Which of 13 crystals of space group C2 has a band gap of 3.534 eV, within 0.100 eV? The band gap is calculated for one candidate at a time with PBE in Quantum ESPRESSO 7.5. The formation energy of each candidate is known from earlier calculations and is listed below.

```
candidate     formation energy (eV/atom)
Na2HfWO6                          -2.483
Fe2CoNi3                          -0.039
Ge3Sn3N8                           0.228
GePb2O6                           -1.001
Ga6AsP5                           -0.414
Li4VSbO6                          -1.953
In3Au7                            -0.117
RbLiBi2O4                         -1.342
Li4Cd2SiGeO8                      -1.942
Li4TaSbO6                         -2.071
Li4SiCO6                          -2.030
YInSi2O7                          -2.735
Li4NbSbO6                         -2.022
```

Previous calculations on crystals of space group C2 show that a smaller band gap is mostly found together with a higher formation energy. The next candidate is chosen with this in mind.

The first result, for Li4VSbO6, is 0.000 eV. The result is too low, so a crystal with a lower formation energy is taken next: YInSi2O7, with a formation energy of -2.735 eV/atom. It gives 3.548 eV. Since the value is sufficiently close to the target of 3.534 eV, this is the crystal that was being looked for. The search required two runs.